## Which of the crystals that contain indium has the wanted volume per atom

The task is to find which of 16 crystals that contain indium has a volume per atom of 24.5 Å³, within 0.7 Å³. The volume per atom is calculated for one candidate at a time, with r2SCAN+D3(BJ)-ATM in the unnamed code. The following list gives the known mean atomic mass for all candidates.

| candidate | mean atomic mass (u) |
|---|---|
| ScInN2 (P3m1) | 47 |
| In2SeS2 (P-3m1) | 75 |
| Ga2InN3 (P6_3mc) | 49 |
| AlGaIn4N6 (Cm) | 53 |
| GaInP2 (P-4m2) | 62 |
| AlGa4InN6 (Cm) | 42 |
| InAuTe2 (I-42d) | 142 |
| In2Cd3Ag3 (Fmmm) | 111 |
| In4SbAs3 (P-43m) | 101 |
| Al2InAsP2 (P3m1) | 51 |
| AlGa2InP4 (Amm2) | 51 |
| InSe (rock salt) | 97 |
| In3AsP2 (Imm2) | 80 |
| Al2InBAs4 (R3m) | 60 |
| InS (P6_3mc) | 73 |
| ScIn2Cu3O6 (C2/m) | 47 |

Since earlier results for crystals that contain indium show that a higher mean atomic mass mostly comes with a larger volume per atom, we choose the next candidate with this in mind. The search starts with AlGa4InN6, for which the result is 11.8 Å³. As this falls short, the next choice is InSe, whose mean atomic mass of 97 u is higher, and its result is 24.8 Å³. We have therefore found the crystal in question and can stop here.